This section seeks, among 14 bismuth-doped crystals, one whose change in volume per atom is 3.76 % within 0.10 %. Each candidate is calculated in turn with r2SCAN+D3(BJ)-ATM in the unnamed plane-wave code. The table below lists the distance to the site's neighbours of each candidate, taken from earlier calculations.

\begin{tabular}{lrrr}
\hline
candidate & crystal structure & defect & mean distance to neighbours (Å) \\
\hline
Cu2GeSe3 & Imm2 & Bi-doped, cell of 30 atoms & 2.611 \\
CaCu2O3 & Pmmn & Bi-doped, cell of 48 atoms & 2.237 \\
TiTe2 & CdI2 type & Bi-doped, cell of 27 atoms & 3.008 \\
SiC & P6\_3mc & Bi-doped, cell of 48 atoms & 2.136 \\
InAg2BSe4 & I-4 & Bi-doped, cell of 32 atoms & 2.369 \\
ScTaO4 & P2/c & Bi-doped, cell of 24 atoms & 2.096 \\
ZrGeTe4 & Cmc2\_1 & Bi-doped, cell of 36 atoms & 3.021 \\
TiTaCN & R3m & Bi-doped, cell of 28 atoms & 2.349 \\
Ga4CdSb4Se & R3m & Bi-doped, cell of 40 atoms & 2.751 \\
Ga4GeSb2Se & I-42m & Bi-doped, cell of 40 atoms & 2.675 \\
HfTe2 & CdI2 type & Bi-doped, −2\% biaxial strain in the (0001) plane, cell of 27 atoms & 2.977 \\
ZrSiO4 & I4\_1/amd & Bi-doped, cell of 48 atoms & 2.028 \\
Ca3SnO & Pm-3m & Bi-doped, cell of 40 atoms & 3.433 \\
PtTeS & P-3m1 & Bi-doped, cell of 24 atoms & 2.766 \\
\hline
\end{tabular}

Earlier results for bismuth-doped crystals show that those with a larger distance to the site's neighbours mostly have a smaller change in volume per atom. This guides the choice among the candidates.

First, Bi-doped CaCu2O3 is calculated, giving a change in volume per atom of 2.66 %.

Too low a result points to a smaller distance to the site's neighbours, and Bi-doped ZrSiO4, at 2.028 Å, is calculated next, yielding 3.72 %.

Since the result is close enough to the target of 3.76 %, this is the crystal sought, found after two runs.